# Picking one of the crystals that contain aluminium by its formation energy

The task is to find a crystal with a formation energy of -0.1826 eV/atom among 13 crystals that contain aluminium. A result within 0.0400 eV/atom counts. We run PET-OMat-S in UPET 0.3.1, one candidate at a time.

Before we start, here is the mean nearest-neighbour distance of each candidate, taken from earlier calculations.

| candidate | mean nearest-neighbour distance (Å) |
|---|---|
| Zr3Ta2Al (R32) | 3.035 |
| AlCu3Ag (R3m) | 2.592 |
| Ti2Al5Ag (P2) | 2.772 |
| Al2Se2S (Imm2) | 2.299 |
| AlGa3P4 (P-43m) | 2.382 |
| AlPt3 (I4/mcm) | 2.661 |
| AlGaIn2P4 (I-4) | 2.434 |
| Al3In3Sb4AsP (Cm) | 2.635 |
| Zr4Al2CN (P312) | 2.462 |
| TiAl2Pt (Heusler) | 2.702 |
| GaAl3As4 (Pm-3m) | 2.663 |
| Y3AlInN5 (Cm) | 2.157 |
| TiAl (P4/mmm) | 2.831 |

We can use a trend seen in crystals that contain aluminium. Those with a larger mean nearest-neighbour distance mostly have a higher formation energy.

Our first calculation is for Y3AlInN5. It gives -1.1380 eV/atom. Since the value is too low, a crystal with a larger mean nearest-neighbour distance is chosen next. This is Ti2Al5Ag, with 2.772 Å, and it gives -0.1560 eV/atom. This crystal is the one we were looking for.